Our task is to find, among 14 crystals of two elements, a crystal whose maximum zone-centre phonon frequency without LO shift is 283 cm⁻¹, within 20 cm⁻¹. We use PBEsol in GPAW and calculate one candidate after another. From earlier calculations we already know the volume per atom of each candidate. Here they are:

| candidate | structure | volume per atom (Å³) |
|---|---|---|
| Al6Ag | R-3 | 16.4 |
| TiC | rock salt | 9.9 |
| Ag2S | Pn-3m | 25.3 |
| V3Mo | P4/mmm | 13.6 |
| SnO2 | P4_2/nmc | 11.3 |
| YAl2 | cubic Laves | 19.8 |
| SnP | rock salt | 20.9 |
| V2B | CdI2 type | 11.2 |
| CsF | CsCl type | 23.2 |
| NbW3 | Cmmm | 16.1 |
| V3Si | Fm-3m | 12.7 |
| CoW | CsCl type | 13.1 |
| NbN | NiAs type | 10.4 |
| CaSi | Cmcm | 23.2 |

Earlier results tell us something useful about crystals of two elements: when the volume per atom is larger, the maximum zone-centre phonon frequency without LO shift is mostly lower. This guides which candidate we pick. First we calculate V3Si and get a maximum zone-centre phonon frequency without LO shift of 375 cm⁻¹. We are above the target, which points to a larger volume per atom. The next candidate is NbW3, with a volume per atom of 16.1 Å³, and it gives 231 cm⁻¹. A linear estimate based on the last two results points to a volume per atom of about 14.9 Å³. We pick V3Mo, whose volume per atom of 13.6 Å³ is nearest among the remaining crystals, and get 296 cm⁻¹. With 296 cm⁻¹ for V3Mo, we have reached the target of 283 cm⁻¹, after three runs.